We searched for the strain along [110] under uniaxial stress at which AlP (zinc blende) had a band gap of 1.02 eV, allowing a deviation of 0.02 eV. All runs used PBEsol in VASP. We restricted ourselves to -4.5, -3, -1.5 and 0 %, because no calculations could be carried out at any other setting.

As a starting point we chose -1.5 %. The result was 1.32 eV. The result was too high. With only one point we could not know which way to go, so a second run at 0 % followed. It gave 1.45 eV. From the last two points, a straight line gave about -5.0 % for the target. The nearest available setting was -4.5 %. It gave 1.01 eV. Since this was close enough to the target of 1.02 eV, no further runs were needed.